At which pressure does the Fermi velocity of Cd2AsCl (R-3m) reach 6.215 ×10⁵ m/s, within 0.030 ×10⁵ m/s? Calculations with WC in FLEUR answer this. All calculations used structures relaxed earlier with PBE. Runs are possible only at the following settings: 0, 2, 4 and 6 GPa.

A first run at 0 GPa yields 5.675 ×10⁵ m/s. Run one, at the limit of the range, gave too low a value, which leaves the settings on one side. Of these, 4 GPa is next and yields 6.076 ×10⁵ m/s. A linear estimate through the last two results gives about 5.4 GPa. Nearest available is 6 GPa: 6.228 ×10⁵ m/s. That is close enough to the target, so the search stops here.